The aim here is to find the pressure at which TlPbI2Cl (P4/mmm) has a density of 6.127 g/cm³, give or take 0.040 g/cm³. Each run uses PBEsol in Quantum ESPRESSO. For this, the options are 0, 1.5, 3 and 4.5 GPa, with nothing outside that list.

We start at 0 GPa, which gives 5.486 g/cm³. The current value is too low. It is known that pressure raises the density, so 3 GPa is the sensible next setting. It gives 6.133 g/cm³. This is close enough to 6.127 g/cm³, and the search ends. By interpolation, the setting for exactly 6.127 g/cm³ would be about 2.97 GPa.